Setting the volume per atom of SnS2 (Fd-3m) through the choice of biaxial strain in the (001) plane

At which biaxial strain in the (001) plane does the volume per atom of SnS2 (Fd-3m) reach 24.65 Å³, within 0.03 Å³? PBE calculations in Quantum ESPRESSO 7.5 answer this. Calculations are limited to the settings 0, +0.75, +1.5 and +2.25 %.

Starting point: 0 %, giving 24.44 Å³. So far the result is too low, and stretching a crystal usually gives it more volume. The search therefore moves to +0.75 % and obtains 24.64 Å³. That meets the target 24.65 Å³ within the tolerance. Search complete after two runs.